The question is which pressure gives Sc5Al3N8 (R-3m) a band gap of 0.277 eV, within 0.005 eV. Runs at several settings with PBEsol in Quantum ESPRESSO answer it. For reference, the available settings are 0, 4, 8 and 12 GPa, and no others.

We begin at 0 GPa, which gives 0.349 eV. A value above the target at the outermost setting leaves settings on one side only. The next, 4 GPa, yields 0.312 eV. From the last two runs, a linear estimate gives roughly 7.8 GPa. The next run is at 8 GPa, the nearest available setting, with a result of 0.275 eV. This falls within the tolerance, so the search is complete.